Target longitudinal speed of sound: candidates among crystals of two elements

The task is to find a longitudinal speed of sound of 4.82 km/s, within 0.09 km/s, among 8 crystals of two elements. Candidates are calculated one at a time using PBE in VASP 6.6.1. The mean atomic masses of the candidates, known in advance, are:

```
candidate           mean atomic mass (u)
PtW (Pmma)                        189.46
MnAu (CsCl type)                  125.95
Ge5C3 (P-43m)                      49.90
TaNb (P4/nmm)                     136.93
HfRh3 (Cu3Au type)                121.81
YB6 (Pm-3m)                        21.97
PdS (rock salt)                    69.24
TaW2 (I4/mmm)                     182.88
```

The choice is guided by earlier results for crystals of two elements: where the mean atomic mass is higher, the longitudinal speed of sound is mostly lower.

First, YB6: the result is 8.75 km/s. The result exceeds the target. We move to a higher mean atomic mass and take TaW2 (182.88 u), which yields 4.84 km/s. The result is close enough to 4.82 km/s, and this crystal completes the search.